### Which of the crystals that contain barium reaches a wanted mean nearest-neighbour distance

The question is which of 11 crystals that contain barium reaches a mean nearest-neighbour distance of 2.1806 Å, within 0.0060 Å. I compute the candidates one by one with revPBE in the unnamed code.

For all candidates, the mean atomic mass is known in advance:

```
candidate               mean atomic mass (u)
Ba2TaAlO6 (Fm-3m)                      57.86
Ba2ZrPbO6 (P4/mmm)                     66.91
BaTaAlPbO6 (F-43m)                     64.85
BaZr2PbO6 (P4/mmm)                     62.30
BaBe3O4 (P-62c)                        28.55
BaZrHfPbO6 (Pmmm)                      71.02
BaHf2PbO6 (P4/mmm)                     79.75
Ba2ZrSnO6 (P4/mmm)                     58.06
Ba2PbBiS6 (C2/m)                       88.32
Ba2PbBiO6 (C2/m)                       78.68
Ba4Zr2SnPbO12 (I4/mmm)                 62.48
```

For crystals that contain barium, a higher mean atomic mass has mostly gone with a larger mean nearest-neighbour distance in earlier results, and this guided my choice.

1. BaZr2PbO6 comes first, and its mean nearest-neighbour distance is 2.2900 Å.
2. Since the value is above the target, I choose Ba2TaAlO6, whose mean atomic mass is lower at 57.86 u. Its result is 2.1806 Å.

This crystal meets the target of 2.1806 Å, which ends the search.